**On the biaxial strain in the (001) plane required for a given volume per atom of Sr2ScReO6 (Fm-3m)**

Calculations with PBEsol, performed in VASP, are used to determine the biaxial strain in the (001) plane at which Sr2ScReO6 (Fm-3m) attains a volume per atom of 13.069 Å³, to within 0.020 Å³. The set of settings at which calculations were possible is limited to 0, +0.75, +1.5 and +2.25 %.

The starting point is 0 %, for which the calculation returns 12.781 Å³.

Given that the present result is too low, and given that stretching a crystal usually gives it more volume, the appropriate next setting is +1.5 %. It gives 13.072 Å³. The target is thus reached within the tolerance, and the search ends here.